Screening crystals of space group P3m1 for a given basal-plane phonon-limited resistivity at 300 K

Which of 13 crystals of space group P3m1 has a basal-plane phonon-limited resistivity at 300 K of 7.9 μΩ cm, within 1.0 μΩ cm? We calculate the basal-plane phonon-limited resistivity at 300 K one candidate at a time with r2SCAN in the unnamed plane-wave code.

Earlier calculations give the Drude plasma energy of each candidate:

```
candidate  Drude plasma energy (eV)
PdTeSe                         4.70
AlWMoC                         4.23
NiTeSe                         4.35
PtTeSe                         2.47
Ga2Cu3Ag                       8.28
TaNbGe                         4.50
ZrNbN                          3.08
Ta3NbN2                        6.07
NiAuPdSn                       4.85
In2Ni2Au                       5.71
Ta2Nb2CN                       5.24
WMoB                           5.60
TiTa3N2                        5.23
```

For crystals of space group P3m1, earlier results link a higher Drude plasma energy to a lower basal-plane phonon-limited resistivity at 300 K in most cases. Candidates are picked with this in mind.

The calculation for AlWMoC, the first candidate, yields a basal-plane phonon-limited resistivity at 300 K of 29.6 μΩ cm. The result exceeds the target. We move to a higher Drude plasma energy and take In2Ni2Au (5.71 eV), which yields 8.3 μΩ cm. This crystal falls within the tolerance and is therefore the match. The search took two runs.